We looked for the biaxial strain in the (100) plane at which Zn2As2O7 (C2/m) has a volume per atom of 12.50 Å³, to within 0.01 Å³, using PBE in VASP. Calculations could be set up at 0, +0.5, +1 and +1.5 % and at no other settings.

A first run was made at +1.5 % and gave 12.67 Å³. Because stretching a crystal usually gives it more volume and the last result was too high, the next setting followed directly: +1 %. Its run gave 12.62 Å³. The last two runs, joined by a straight line, pointed to about -0.20 %. The next run was at 0 %, the nearest available setting, and gave 12.50 Å³. This was within the tolerance, so the search ended after three runs.